# A search by maximum zone-centre phonon frequency without LO shift among crystals that contain indium

Which of 11 crystals that contain indium has a maximum zone-centre phonon frequency without LO shift of 370 cm⁻¹, within 20 cm⁻¹? We calculate the maximum zone-centre phonon frequency without LO shift with SevenNet-l3i5+D3(BJ) in SevenNet 0.13.0, one candidate at a time. For each candidate, the bulk modulus is already known from earlier calculations:

<table>
<tr><th>candidate</th><th>bulk modulus (GPa)</th></tr>
<tr><td>GaIn3Se4 (P3m1)</td><td>28</td></tr>
<tr><td>Ga3In2SbAs4 (R3m)</td><td>56</td></tr>
<tr><td>In2SeS (P-6m2)</td><td>34</td></tr>
<tr><td>AlIn4As4P (Cm)</td><td>57</td></tr>
<tr><td>Ga2InCuO4 (P-6m2)</td><td>122</td></tr>
<tr><td>AlInSe3 (Cm)</td><td>51</td></tr>
<tr><td>InBN2 (P-4m2)</td><td>205</td></tr>
<tr><td>GaIn2Sb3 (Cc)</td><td>42</td></tr>
<tr><td>AlInO3 (Cm)</td><td>113</td></tr>
<tr><td>In4TeSeS2 (Cm)</td><td>27</td></tr>
<tr><td>Ga3InSe4 (P3m1)</td><td>31</td></tr>
</table>

Earlier results for crystals that contain indium guide the search. In these crystals, the maximum zone-centre phonon frequency without LO shift is mostly higher when the bulk modulus is higher.

1. For Ga2InCuO4, the first candidate, the calculated maximum zone-centre phonon frequency without LO shift is 705 cm⁻¹.
2. This is too high, so the next candidate has a lower bulk modulus: GaIn2Sb3, with 42 GPa. It gives 198 cm⁻¹.
3. A straight line through the last two results puts the target at a bulk modulus of about 69 GPa. Among the crystals left, AlIn4As4P comes nearest with 57 GPa, and it gives 375 cm⁻¹.

The crystal thus fulfils the condition, and the search ends after three runs.